Search for the biaxial strain in the (10-10) plane that brings the volume per atom of ZnCd3SeS3 (R3m) to 23.32 Å³, within 0.02 Å³. The values are calculated with PBEsol+D3 in SIESTA. The set of possible settings is fixed. It consists of 0, +0.8, +1.6 and +2.4 %.

The first run is at +2.4 %. It gives 23.59 Å³. Because stretching a crystal usually gives it more volume and the current value is too high, the next setting to try is +1.6 %. This yields 23.47 Å³.

From the last two runs, a straight line puts the target at about +0.60 %. At +0.8 % the value is 23.33 Å³. The target was 23.32 Å³. This result is within the tolerance, so the search ends.